### Share of Ni replaced by Co required for a given Poisson's ratio of FeNi3 (Cu3Au type)

Calculations with PET-OMat-S in UPET 0.3.1 are used to find the share of Ni replaced by Co that gives FeNi3 (Cu3Au type) a Poisson's ratio of 0.293, with a tolerance of 0.002. Runs are available at 0, 33.3, 66.7 and 100 % and at no intermediate or further settings.

The first run, at 0 %, gives 0.253. The first run used a setting at one end of the available range, and the result was too low. Only settings on one side are therefore left, and 66.7 % was run next. It gave 0.294.

The result is within the tolerance, which ends the search. In total, two runs were needed. The interpolated setting that gives exactly 0.293 is about 65.1 %.